## Be2Si (antifluorite): finding the biaxial strain in the (001) plane that gives the wanted in-plane stress

To find the biaxial strain in the (001) plane at which the in-plane stress of Be2Si (antifluorite) comes to -1.33 GPa, give or take 0.10 GPa, I did a series of LDA runs in SIESTA. Runs are possible at -1, -0.5, +0.5 and +1 % and at no other settings.

The first run, at +1 %, gives 0.96 GPa. The result so far is too high. Since more stretching needs more tensile stress, I moved to -0.5 %, which gives -0.62 GPa. Drawing a straight line through the last two results puts the target near -1.17 %. So next is -1 %, giving -1.32 GPa. This lies within the tolerance, which ends the search after three runs.